# Search among sheets that contain oxygen for a target ionisation energy

Among 16 sheets that contain oxygen, one with an ionisation energy of 1.947 eV, within 0.100 eV, was sought. Each candidate was calculated in turn with PBEsol in GPAW.

For each candidate the mean nearest-neighbour distance was known from earlier calculations, as listed in the following table.

\begin{tabular}{lr}
\hline
candidate & mean nearest-neighbour distance (Å) \\
\hline
CdMoSO6 & 1.7436 \\
AlClO & 2.0189 \\
WMoS2O2 & 2.1369 \\
MoO2 & 2.0203 \\
NiCl2O8 & 1.5103 \\
Sn3Se2S2O2 & 2.3339 \\
WMoO4 & 2.0193 \\
BiOF & 2.4032 \\
ZnSeO4 & 1.7780 \\
CdAsO3 & 1.8593 \\
Sn3S2O4 & 2.1972 \\
Cs2O & 2.8215 \\
W3MoO8 & 2.0269 \\
Pb4SO3 & 2.3598 \\
Pb2SO & 2.5817 \\
Sb2BrClO2 & 2.4983 \\
\hline
\end{tabular}

The choice was guided by earlier results for sheets that contain oxygen, in which a larger mean nearest-neighbour distance mostly went with a lower ionisation energy.

For CdAsO3, the first candidate, the ionisation energy came out as 7.303 eV. The result was too high. Next came Cs2O, with a larger mean nearest-neighbour distance of 2.8215 Å, which gave 1.928 eV. That result was within the tolerance, and the search among the crystals ended with this one.